Objective: one of 10 crystals of space group Amm2 with a band gap of 3.6 eV, to within 0.1 eV. Method: r2SCAN in the unnamed code, one candidate per run.

For each candidate, the mean nearest-neighbour distance is available from earlier calculations and is given in the table below.

| candidate | mean nearest-neighbour distance (Å) |
|---|---|
| Al12CuRu | 2.554 |
| CoNi2B3 | 1.928 |
| NbAlPb2O6 | 2.042 |
| BaSn2PbO6 | 2.166 |
| NaLaZr2O6 | 2.134 |
| Hf3CoPd2Ge3 | 2.545 |
| ZrTiAl4O10 | 1.865 |
| Mg2ZnCdO4 | 1.982 |
| AlGa3Sb3As | 2.573 |
| BaNb6O16 | 1.971 |

Previous results for crystals of space group Amm2 establish a tendency for the band gap to be smaller where the mean nearest-neighbour distance is larger. The search makes use of this.

The first candidate, Al12CuRu, gives a band gap of 0.0 eV. The last value lies below the target. Moving to a smaller mean nearest-neighbour distance, ZrTiAl4O10 (1.865 Å) is calculated, and 3.6 eV is obtained. With this result, the crystal matching the target of 3.6 eV is found.